Which of the crystals that contain titanium has the wanted Fermi velocity

The aim is to find, among 12 crystals that contain titanium, one with a Fermi velocity of 3.7 ×10⁵ m/s (tolerance 0.1 ×10⁵ m/s). Each candidate is calculated in turn with PW91 in SIESTA 5.4.2. All calculations use structures relaxed previously with PBEsol. Mean atomic mass is available for all candidates beforehand:

```
candidate,structure,mean atomic mass (u)
TiVSi,half-Heusler,42.30
Ti2RhRu,P4/mmm,74.93
TiNi,CsCl type,53.28
TiAlCoCu,P4mm,49.33
TiCoAg2,P4mm,80.64
TiCoCu2,P4mm,58.47
TiWN2,P-6m2,64.93
TiCo2Cu,P3m1,57.32
TiSi2,I4/mmm,34.68
TiCrSb2,P-3m1,85.85
TiMoC2,P-3m1,41.96
ZrTiN2,P-3m1,41.78
```

Previous results for crystals that contain titanium say that a higher mean atomic mass mostly means a lower Fermi velocity, at least within this group. The search relies on that. Starting with TiSi2, the Fermi velocity comes out as 4.4 ×10⁵ m/s. Above target, so the next candidate has a higher mean atomic mass: TiCo2Cu at 57.32 u. It gives 2.6 ×10⁵ m/s. A straight line through the last two results puts the target at a mean atomic mass of about 43.48 u. The closest remaining candidate is TiVSi (42.30 u), which gives 3.5 ×10⁵ m/s. Linear estimate from the last two points: mean atomic mass about 38.96 u. Nearest candidate left: ZrTiN2 at 41.78 u. Result: 3.7 ×10⁵ m/s. That is close enough to 3.7 ×10⁵ m/s to be within the tolerance, so this crystal is the one sought.